Here's the question. At what pressure does the density of Fe2Co3Au3 (Pmmm) reach 14.9 g/cm³, within 0.1 g/cm³? We answer it with EAM calculations in LAMMPS 22 Jul 2025. The choices are 0, 4, 8 and 16 GPa. Those are the only settings we can run.

The first run is at 8 GPa, and it gives 14.3 g/cm³.

Right now we are too low. Here is the physics: pressure raises the density. That points to 16 GPa. The result is 14.8 g/cm³. That does it. The value at 16 GPa is 14.8 g/cm³, within range of 14.9 g/cm³.